### Which of the crystals that contain iron has the density of states near the Fermi level we need

I went looking among 9 crystals that contain iron for one with a density of states near the Fermi level of 0.46 states/eV per atom (tolerance 0.03 states/eV per atom), running GPAW 26.7.0 with SCAN on one candidate after another. The structures themselves come from an earlier relaxation with PBE. For guidance I used the known mean atomic mass of each candidate, given in this table.

```json
[
  {"candidate": "FeGe (P2_13)", "mean atomic mass (u)": 64},
  {"candidate": "Mn3FeSi4 (R3)", "mean atomic mass (u)": 42},
  {"candidate": "FePt (P4/mmm)", "mean atomic mass (u)": 125},
  {"candidate": "FeGe (NiAs type)", "mean atomic mass (u)": 64},
  {"candidate": "LiZnFe2As2 (P4mm)", "mean atomic mass (u)": 56},
  {"candidate": "Al3FeNi3Ag (P4mm)", "mean atomic mass (u)": 53},
  {"candidate": "Al3FeNi3Cu (P4mm)", "mean atomic mass (u)": 47},
  {"candidate": "Fe2PI (P-6m2)", "mean atomic mass (u)": 67},
  {"candidate": "FeNi (CsCl type)", "mean atomic mass (u)": 57}
]
```

From what we already know about crystals that contain iron, a higher density of states near the Fermi level usually comes with a higher mean atomic mass. That guided the next pick.

First up was FePt, at 0.60 states/eV per atom. Too high. Next I took Fe2PI, whose mean atomic mass is lower (67 u), and got 1.18 states/eV per atom. With Fe2PI I ended up further from the target, which the rule of thumb didn't predict. Other factors besides mean atomic mass must matter. I kept going. Since the value lies above the target, we take Mn3FeSi4, whose mean atomic mass is lower at 42 u. Its result is 0.34 states/eV per atom. From a linear estimate based on the last two results, the target should be near a mean atomic mass of 46 u. The closest remaining candidate is Al3FeNi3Cu, at 47 u, which gave 0.45 states/eV per atom. So this is the crystal I was looking for, and I stopped after four runs.